**Searching among crystals of space group P31m for a given band gap**

Calculations with PBEsol, carried out in VASP 6.6.1 for one candidate after another, are used to find which of 13 crystals of space group P31m has a band gap of 1.406 eV within 0.100 eV.

Earlier calculations give the mean nearest-neighbour distance of each candidate, as listed in the following table.

```
candidate       mean nearest-neighbour distance (Å)
Ta2WMo3C3N3                                  2.1583
Zn3Hg3Te5Se                                  2.6306
AlGa5P6                                      2.3533
PdBi2                                        2.7790
AlGa5N6                                      1.9223
YGa3In2N6                                    1.9996
Mg3Hg3Se5S                                   2.5506
Mg3Hg3SeS5                                   2.4928
Al3Ga2BN6                                    1.7707
ScAl2B3N6                                    1.6539
SiSn5C6                                      2.0489
Mg3Zn2CdSe3S3                                2.4111
Mg3Zn3CdHg5S12                               2.4266
```

For crystals of space group P31m, earlier results link a larger mean nearest-neighbour distance to a smaller band gap in most cases. The choice of the next candidate follows this rule. We begin with Ta2WMo3C3N3, which gives 0.000 eV. Since the value falls short of the target, the search moves to ScAl2B3N6, whose mean nearest-neighbour distance of 1.6539 Å is smaller. Its result is 3.465 eV. A linear estimate from the two latest results places the target near a mean nearest-neighbour distance of 1.9536 Å. Among the remaining candidates, AlGa5N6 (1.9223 Å) is closest, and its result is 2.263 eV. According to a straight line through the two most recent results, the target corresponds to a mean nearest-neighbour distance of about 2.1137 Å. Of the crystals not yet calculated, SiSn5C6, with 2.0489 Å, lies nearest, and it gives 1.486 eV. This crystal is the one sought, and the search ends after four runs.